Share of Ca replaced by Sr and the band gap of Ca4Al6O13 (I-43m)

At which share of Ca replaced by Sr does the band gap of Ca4Al6O13 (I-43m) reach 4.07 eV, within 0.03 eV? We answer this with PBE calculations in CP2K 2026.2. Structures come from an earlier relaxation with PBEsol. The calculations can be run at 0, 25, 50, 75 and 100 % and at no other settings.

The search begins at 100 %, with a result of 3.48 eV. Since the first run already sat at the end of the range and fell short of the target, only settings on one side are left. Next is 50 %: 3.67 eV. The last step went the right way but not far enough, so the next run is at 25 %. It gives 3.82 eV. The direction was right, the step too short. At 0 %, further on, the result is 4.08 eV. The result lies within the tolerance, and the search ends after four runs.